Thickness of a film with (111) faces needed to reach a target density of states at the Fermi level in Ag2Ru (antifluorite)

We look for the thickness of a film with (111) faces at which the density of states at the Fermi level of Ag2Ru (antifluorite) equals 0.795 states/eV per atom, allowing a tolerance of 0.007 states/eV per atom. The answer comes from calculations with LDA in FLEUR MaX-R8.1. The crystal structures were relaxed beforehand with PBE, a different method from the one used for the values here. Calculations are available only at the following settings: 3.6, 7.2, 10.8 and 14.4 Å.

Run one is made at 14.4 Å. It gives 0.753 states/eV per atom. Run one used an extreme setting and fell short of the target. With only one direction left to try, 7.2 Å came next and gave 0.813 states/eV per atom. The results at 7.2 Å and 14.4 Å bracket the target. A run at 10.8 Å, in between, gives 0.796 states/eV per atom. This meets the target within the tolerance, and the search stops after three runs.